## Finding the strain along [001] under uniaxial stress that sets the mean nearest-neighbour distance of HfNiSi (half-Heusler)

This search looks for the strain along [001] under uniaxial stress at which the mean nearest-neighbour distance of HfNiSi (half-Heusler) comes to 2.4935 Å, within 0.0006 Å. Each run uses optB86b-vdW in VASP. Only the values 0, +0.75, +1.5 and +2.25 % can be sampled in the calculations.

A first run at +1.5 % yields 2.4982 Å. The value so far is too high. We know that stretching a crystal usually moves its atoms apart. The next run therefore used +0.75 %. It gave 2.4951 Å.

The value moved toward the target but did not reach it. The next run goes further, to 0 %. It gives 2.4921 Å. No setting meets the target. The settings 0 % and +0.75 % are neighbours, and the target of 2.4935 Å lies between their results. Neither result is within the tolerance. The closest is 0 %, with 2.4921 Å. A straight line between the two results reaches the target at about +0.35 %.